Among 13 crystals that contain cadmium, I looked for one with a mean nearest-neighbour distance of 2.75 Å, within 0.04 Å, calculating one at a time with MACE-MPA-0 in MACE.

Each candidate's mean atomic mass was known in advance:

```
candidate      structure  mean atomic mass (u)
CdSnAs2             R-3m                 95.24
ZrCdSb2             P3m1                111.79
ZnAlGa3CdO8          R3m                 38.71
Cd3Pd         Cu3Au type                110.91
Mg3CdHg4O8            Pm                 69.73
Mg2ZnCdSe4          R-3m                 67.79
CdCuPb2O4         P4/mmm                 81.79
ZnInCdNi            P4mm                 87.83
MnCdCoSi            P4mm                 63.59
MgZn2Cd2Se5         C2/m                 77.47
SrLi8CdB4O12        P2/m                 18.88
BaCd           CsCl type                124.87
CdNiO2              R-3m                 50.78
```

For crystals that contain cadmium, previous results suggest that the mean atomic mass and the mean nearest-neighbour distance mostly rise together. Candidates with a higher mean atomic mass should therefore have a larger mean nearest-neighbour distance, and I chose on that basis.

1. I started with MgZn2Cd2Se5, which gave 2.69 Å.
2. With the result too low, CdCuPb2O4 came next because of its higher mean atomic mass (81.79 u). It gave 2.14 Å.
3. For CdCuPb2O4 the result went the opposite way from what the mean atomic mass suggested, so the mean atomic mass is not the only factor. Since the result was too low, I moved to a crystal with a higher mean atomic mass, ZrCdSb2 (111.79 u), and got 2.86 Å.
4. A linear estimate from the last two results gives a mean atomic mass of about 107.21 u. The nearest candidate still left was Cd3Pd (110.91 u), which gave 3.01 Å.
5. With Cd3Pd, the value went the wrong way despite the rule of thumb. The mean atomic mass evidently isn't the whole story. With the result too high, CdSnAs2 came next because of its lower mean atomic mass (95.24 u). It gave 2.85 Å.
6. The last two results, joined by a straight line, point to a mean atomic mass of about 85.45 u. Among those left, ZnInCdNi is closest with 87.83 u. Its result was 2.78 Å.

This one fits, and the search ended after six runs.